Finding, among crystals that contain silicon, a crystal that meets a required mean nearest-neighbour distance

This section follows a search among 11 crystals that contain silicon for a mean nearest-neighbour distance of 2.3436 Å, within 0.0300 Å, in which the candidates are calculated one at a time with PW91 in SIESTA 5.4.2.

The candidates are listed below together with their mean atomic mass, which is known already.

| candidate | mean atomic mass (u) |
|---|---|
| SiO2 (Fd-3m) | 20 |
| HfSiO4 (I4_1/amd) | 45 |
| Ni2Si (P6_3/mmc) | 48 |
| Si2GeC (Pm) | 35 |
| SiO2 (P6_222) | 20 |
| ScInSi2O7 (C2) | 30 |
| MgSiN2 (I-42d) | 20 |
| Ni4Si3Ge (Pm) | 49 |
| Si3Ge5 (P-43m) | 56 |
| Co2NiSi6 (Immm) | 38 |
| SrAl2Si2 (P-3m1) | 40 |

Earlier results for crystals that contain silicon show that those with a higher mean atomic mass mostly have a larger mean nearest-neighbour distance as well, and this guides the choice among the candidates.

1. Taking MgSiN2 as the first candidate, we obtain a mean nearest-neighbour distance of 1.8578 Å.
2. Since the result falls short of the target, we turn to a higher mean atomic mass and take Co2NiSi6, with 38 u, which gives 2.3279 Å.

This meets the target 2.3436 Å within the tolerance, and the search among the crystals concludes after two runs.